Which of these 13 crystals that contain gallium comes to a Young's modulus of 67 GPa, within 3 GPa? Each is calculated in turn with MACE-MPA-0 using MACE. Known from earlier work, the volume per atom of each candidate is shown below.

| candidate | structure | volume per atom (Å³) |
|---|---|---|
| Al2GaIn3Sb3As3 | Pm | 29.481 |
| Rb6AlGaO6 | Cm | 20.711 |
| Sc2AlGaSe6 | R3 | 23.646 |
| ScGa2In3Cu6O12 | P-31m | 13.184 |
| Al4GaBiAs4 | R3m | 24.846 |
| GaInBi2O6 | P-6m2 | 14.728 |
| Al6GaBAs8 | P3m1 | 22.474 |
| Al2Ga2Sb3As | R3m | 28.351 |
| Ga4As3P | P-43m | 22.890 |
| Mg6Al3GaO12 | Cm | 11.100 |
| GdGaO3 | R3c | 11.655 |
| Ga2Au | antifluorite | 19.911 |
| AlGaIn2Sb3As | Amm2 | 31.438 |

Previous work on crystals that contain gallium shows that their volumes per atom and Young's moduli mostly move in opposite directions, which guides the selection. For ScGa2In3Cu6O12, calculated first, the result is 117 GPa. This is too high, so a crystal with a larger volume per atom is next: Al6GaBAs8, with 22.474 Å³. It gives 85 GPa. A straight line through the last two results puts the target at a volume per atom of about 27.700 Å³. Of the remaining candidates, Al2Ga2Sb3As comes nearest, with 28.351 Å³, and it gives 67 GPa. This crystal is therefore the one sought, and the search ends after three runs.